For HgSe (zinc blende), we searched for the share of Se replaced by S yielding a transverse speed of sound of 1.668 km/s within 0.010 km/s, with each run calculated at the Stillinger-Weber level in LAMMPS 22 Jul 2025. Runs can be carried out only at 0, 25, 50, 75 and 100 %, with no intermediate settings.

The first run, at 75 %, gives 1.699 km/s. This exceeds the target, so a second run at 50 % was needed to see which way to proceed, and it gives 1.631 km/s. The search ends without a setting inside the tolerance. The neighbouring settings 50 % and 75 % give results on either side of 1.668 km/s, and of these, 75 % is the closer, with 1.699 km/s. Linear interpolation between the two gives about 64 % for the target.